For Ni (hcp), the aim is to find the biaxial strain in the (10-10) plane at which the mean nearest-neighbour distance comes to 2.42 Å within 0.01 Å. Calculations with PBEsol, carried out in VASP 6.6.1, settle the matter. The calculations, however, can be carried out only at the settings -3, -2, -1 and 0 %, and the answer must therefore be sought among these values.

A first calculation at 0 % yields 2.44 Å.

It is known that stretching a crystal usually moves its atoms apart. With the current value too high, this fixes the side on which the search must continue, and the run with -1 % returned 2.42 Å. With 2.42 Å at -1 %, the target of 2.42 Å is met, and the search ends after two runs.